**Searching crystals of space group Pmm2 for a given density of states near the Fermi level**

The question is which of 13 crystals of space group Pmm2 has a density of states near the Fermi level of 0.426 states/eV per atom, within 0.030 states/eV per atom. The density of states near the Fermi level is calculated for one candidate at a time with LAK in VASP.

The mean atomic mass is already known for every candidate, as listed below.

```
candidate   mean atomic mass (u)
BSi2N                      20.25
TiVN2                      31.71
TiNbW2C4                   69.56
NbVN2                      42.97
Ti3WSi4                    54.97
PtRu3                     124.57
NbWC2                      75.19
VWC2                       64.70
TaWC2                      97.20
IrRu3                     123.86
Zr2HfNbSi4                 70.77
Ni2WMo                     99.29
Si3Ge3SnC                  54.11
```

Earlier results show that, for crystals of space group Pmm2, those with a higher mean atomic mass mostly have a higher density of states near the Fermi level. The choice of candidates follows this.

Starting with NbWC2, the calculated density of states near the Fermi level is 0.620 states/eV per atom.

The value is above the target. A crystal with a lower mean atomic mass is needed, so I took Ti3WSi4 (mean atomic mass of 54.97 u), and it gives 0.428 states/eV per atom.

That is within tolerance, so this crystal is the answer to the search.